We are given 13 crystals that contain titanium. We look for one whose mean nearest-neighbour distance equals 2.2322 Å to within 0.0300 Å. Each candidate is calculated separately with revPBE in SIESTA 5.4.2. Each candidate's mean atomic mass is given below. These values are known before the search begins.

```json
[
  {"candidate": "TiTaC2 (R-3m)", "mean atomic mass (u)": 63.21},
  {"candidate": "BaSr2Ti3O9 (Cmmm)", "mean atomic mass (u)": 40.01},
  {"candidate": "HfTiSi2Ge2 (P2)", "mean atomic mass (u)": 71.30},
  {"candidate": "Ba2Ti3PbO9 (P3m1)", "mean atomic mass (u)": 51.30},
  {"candidate": "TiO2 (Fd-3m)", "mean atomic mass (u)": 26.62},
  {"candidate": "ZrTi2Pb3O9 (Cmmm)", "mean atomic mass (u)": 63.50},
  {"candidate": "ZrHfTi6N8 (Amm2)", "mean atomic mass (u)": 41.81},
  {"candidate": "BaTi3Pb2O9 (Cmmm)", "mean atomic mass (u)": 55.95},
  {"candidate": "TiO2 (P2_1/c)", "mean atomic mass (u)": 26.62},
  {"candidate": "CaTi2PbO6 (Cmcm)", "mean atomic mass (u)": 43.90},
  {"candidate": "BaTiO3 (cubic perovskite)", "mean atomic mass (u)": 46.64},
  {"candidate": "TiZn (CsCl type)", "mean atomic mass (u)": 56.62},
  {"candidate": "Ba2ZrTiO6 (Fm-3m)", "mean atomic mass (u)": 50.97}
]
```

Earlier results for crystals that contain titanium show a trend. Those with a higher mean atomic mass mostly have a larger mean nearest-neighbour distance. We use this to guide the choice.

The search begins with TiZn, which gives 2.7359 Å. The last result lies above the target. We pick TiO2 (Fd-3m), since its mean atomic mass of 26.62 u is lower. Its result is 1.8252 Å. A linear estimate from the last two results suggests a mean atomic mass of about 40.03 u. Among those left, BaSr2Ti3O9 is nearest, at 40.01 u. Its result is 2.1511 Å. The linear estimate gives a mean atomic mass of 43.34 u. The best match left is CaTi2PbO6, at 43.90 u. The calculation gives 2.1067 Å. The result for CaTi2PbO6 moved away from the target. This goes against the rule of thumb. Clearly the mean atomic mass is not all that counts. We continue the search. We are below the target. We therefore move to a higher mean atomic mass. The candidate Ba2ZrTiO6 has 50.97 u and gives 2.2123 Å. This is within the tolerance. So this crystal is the one we were looking for.